Locating a target value of Fermi velocity among crystals of space group Immm

Which of 13 crystals of space group Immm has a Fermi velocity of 3.3 ×10⁵ m/s within 0.2 ×10⁵ m/s? To answer this, candidates were calculated one after another using PBEsol as implemented in the unnamed code.

The table below gives the volume per atom of each candidate, taken from earlier calculations.

```
candidate  volume per atom (Å³)
Rh2Ru                    13.430
TiMo3                    15.267
TiNbSi2                  14.860
NbMo3                    15.805
Au2Pt                    16.285
Pt2W                     14.965
AlRu3                    13.340
NbPt2                    15.539
PtRu2                    13.882
Rh2Ir                    13.666
Ni2Pt                    12.090
PtRh2                    14.001
VPt2                     14.176
```

The choice of the next candidate draws on earlier results for crystals of space group Immm, in which a larger volume per atom was mostly accompanied by a higher Fermi velocity.

Starting with TiNbSi2, the calculated Fermi velocity is 5.3 ×10⁵ m/s.

Being above the target, this result points to a smaller volume per atom. Rh2Ru, with 13.430 Å³, was therefore calculated next and gives 5.0 ×10⁵ m/s.

Since the result is too high, a candidate with a smaller volume per atom was selected, namely Ni2Pt (12.090 Å³), which gives 2.7 ×10⁵ m/s.

Since the result is too low, a candidate with a larger volume per atom was selected, namely AlRu3 (13.340 Å³), which gives 3.2 ×10⁵ m/s.

This crystal is therefore the one sought, and the search ends here.